For Sn3N4 (P6_3/m), the strain along [0001] under uniaxial stress is varied until the transverse strain reaches 0.283 % within 0.040 %. Each run is an r2SCAN calculation in the unnamed code. Results are available for -1.5, -0.75, +0.75 and +1.5 %, and nowhere in between.

At -0.75 %, the starting run gives 0.200 %.

It is known that a crystal that is stretched in one direction usually shrinks across it. With the current value too low, the next setting is -1.5 %, and it gives 0.408 %.

The search ends without a match. Results for the neighbouring settings -1.5 % and -0.75 % enclose the target of 0.283 %, yet both fall outside the tolerance. Of the two, -0.75 % comes closest, at 0.200 %. Linear interpolation places the target at about -1.05 %.